We want to find the biaxial strain in the (0001) plane at which the mean nearest-neighbour distance of Sn3Te2Se (P-3m1) reaches 3.0816 Å, within 0.0010 Å. We answer this with calculations using r2SCAN in VASP 6.6.1. The runs are limited to -2.25, -1.5, -0.75 and 0 %.

At −2.25 %, the first run gives 3.0784 Å. The value so far is too low. We know that stretching a crystal usually moves its atoms apart. So the next run used −1.5 %. It gave 3.0836 Å. Between −2.25 % and −1.5 % there is no other setting. The target of 3.0816 Å lies between their results, but neither is within the tolerance. The closest is −1.5 %, with 3.0836 Å. A linear estimate gives about −1.79 %.